Determination of the pressure that yields a prescribed change in volume per atom in ZnCo3NiCu3 (P-6m2)

The pressure at which the change in volume per atom of ZnCo3NiCu3 (P-6m2) reaches -1.895 %, within 0.100 %, is sought here by calculations with PBEsol in GPAW 26.7.0. The settings considered here are restricted to 2, 4, 6 and 8 GPa.

The first run, at 6 GPa, yields -2.854 %. As the value lies below the target and one run alone does not indicate the trend, 8 GPa is tried next, giving -3.709 %. A straight line through the last two runs reaches the target at about 3.8 GPa. The nearest available setting, 4 GPa, gives -1.955 %. The target is thus reached within the tolerance, and the search was completed after three runs.

In the table below, the runs are reproduced in the order in which they were made.

```
pressure (GPa)	change in volume (%)
6	-2.854
8	-3.709
4	-1.955
```